**Search over strain along [0001] under uniaxial stress for a target mean nearest-neighbour distance of HfMn6Sn6 (P6/mmm)**

The aim was to find the strain along [0001] under uniaxial stress at which the mean nearest-neighbour distance of HfMn6Sn6 (P6/mmm) reached 2.701 Å, within 0.001 Å. This was answered with PBEsol calculations in VASP 6.6.1. The set of settings was fixed in advance at -1.5, -0.75, 0, +0.75 and +1.5 %, so runs could be made at these values only.

At 0 %, the first run gave 2.699 Å.
The next setting, +0.75 %, was chosen on the side indicated by the fact that stretching a crystal usually moves its atoms apart, as the value so far was too low. It gave 2.701 Å.
This was close enough to 2.701 Å, and the search was closed after two runs.